### Finding the biaxial strain in the (0001) plane at which MgCO3 (R-3c) reaches a target maximum zone-centre phonon frequency without LO shift

Using VASP 6.6.1 with PBE, runs at several settings were made to find the biaxial strain in the (0001) plane at which the maximum zone-centre phonon frequency without LO shift of MgCO3 (R-3c) is 1405.7 cm⁻¹, within 1.0 cm⁻¹. Only the settings 0, +1, +2 and +3 % were available for the runs.

The first run, at +2 %, gives 1397.1 cm⁻¹. The result is below the target, but with only one run it is not clear in which direction to change the setting, so I ran a second calculation at 0 %, giving 1415.8 cm⁻¹. The last two runs give a straight line that meets the target at roughly +1.1 %, and the run at the closest available setting, +1 %, gives 1406.4 cm⁻¹. Since this result lies within the tolerance, the search was complete after three runs.